## Tuning the volume per atom of AlSb (zinc blende) by biaxial strain in the (110) plane

The question for AlSb (zinc blende) is which biaxial strain in the (110) plane puts its volume per atom at 28.254 Å³, allowing 0.100 Å³ either way. We find out with PBEsol calculations in GPAW. Only the settings -3, -1.5, 0, +1.5 and +3 % were available for the calculations.

The search begins at -3 %, with a result of 28.003 Å³. The value so far is too low. Since stretching a crystal usually gives it more volume, the next setting should lie on the side that corrects this, so we try -1.5 %, which gives 28.539 Å³. Neither -3 % nor -1.5 % brings the result within the tolerance, although the target of 28.254 Å³ lies between the two, and no setting sits between them. The best we can do is -3 %, which gives 28.003 Å³. Drawing a straight line between the two results, the target would be reached at about -2.3 %.